**Screening crystals that contain oxygen by band gap**

Using PBE+D3(BJ) in the unnamed plane-wave code, I calculated the band gap for one candidate at a time, to find which of 10 crystals that contain oxygen reaches 5.07 eV within 0.10 eV. Earlier calculations provide the volume per atom for all of the candidates, which I list here.

```json
[
  {"candidate": "TiO2", "structure": "rutile", "volume per atom (Å³)": 10.4},
  {"candidate": "SiO2", "structure": "CdI2 type", "volume per atom (Å³)": 9.6},
  {"candidate": "Sn3O4", "structure": "Pmmm", "volume per atom (Å³)": 18.0},
  {"candidate": "SrO", "structure": "P6_3/mmc", "volume per atom (Å³)": 20.2},
  {"candidate": "TiO2", "structure": "C2/m", "volume per atom (Å³)": 11.4},
  {"candidate": "HfO2", "structure": "CdI2 type", "volume per atom (Å³)": 14.2},
  {"candidate": "BaTiO3", "structure": "P4mm", "volume per atom (Å³)": 12.9},
  {"candidate": "Al2O3", "structure": "P6_3/mmc", "volume per atom (Å³)": 10.3},
  {"candidate": "SrO", "structure": "rock salt", "volume per atom (Å³)": 17.1},
  {"candidate": "BaO", "structure": "rock salt", "volume per atom (Å³)": 21.1}
]
```

In earlier results for crystals that contain oxygen, the volumes per atom and band gaps mostly move in opposite directions, a larger volume per atom going with a smaller band gap. I used this when choosing among the candidates.

1. The first candidate was Sn3O4, for which the band gap came out as 0.00 eV.
2. To bring the value up, the next crystal needed a smaller volume per atom. I took Al2O3, with 10.3 Å³, and the result was 4.77 eV.
3. On a straight line through the two latest results, the target corresponds to a volume per atom of about 9.8 Å³. Among the remaining crystals, SiO2 is closest at 9.6 Å³. It gave 6.16 eV.

I regret that the search ended without finding a crystal that meets the requirement. By the rule that guided it and by the results obtained, the volume per atom of the wanted crystal should fall between 9.6 Å³ and 10.3 Å³. No untried candidate lies in that interval. Of all the crystals computed, Al2O3 came closest, with 4.77 eV.